### Screening crystals of space group Cmcm for maximum zone-centre phonon frequency without LO shift

Among 10 crystals of space group Cmcm, one with a maximum zone-centre phonon frequency without LO shift of 551 cm⁻¹ within 10 cm⁻¹ is sought. Candidates are calculated one after another using PBEsol in the unnamed code. The table below lists the volume per atom of each candidate, taken from earlier calculations.

```
candidate  volume per atom (Å³)
ThKCuS3                  24.259
ZrV2C                    12.496
K2PbO3                   18.675
ThRbCuS3                 25.459
SrNiTeO                  20.658
ThNaCuS3                 21.920
ThFe2SiC                 13.679
TiV2C                    11.201
Al3NiCuRu                12.873
CsY2CuS4                 23.320
```

Among crystals of space group Cmcm, a larger volume per atom has in earlier results mostly gone together with a lower maximum zone-centre phonon frequency without LO shift, and the selection follows this relation.

For the first candidate, ZrV2C, the calculation gives 510 cm⁻¹. A result below the target calls for a crystal with a smaller volume per atom. The next candidate, TiV2C (11.201 Å³), gives 552 cm⁻¹. This crystal thus meets the target of 551 cm⁻¹ within the tolerance and ends the search after two runs.